Finding the pressure that gives BaZrCl2O2 (P4mm) the band gap we want

Our task is to find the pressure at which BaZrCl2O2 (P4mm) has a band gap of 4.69 eV, within 0.02 eV. We shall do this by running GLLB-SC calculations in GPAW 26.7.0. Before these calculations, the crystal structures were relaxed with a different method, PBEsol. You cannot pick any setting you like, though. A run can be carried out at 0, 4, 8 and 16 GPa only.

The first run, at 0 GPa, gives 4.49 eV. As the first run was made at an end of the range and fell short, there is just one direction left to explore. Trying 8 GPa gives 4.68 eV. This is within the tolerance, so we can stop. At 8 GPa we have 4.68 eV, after two runs in total.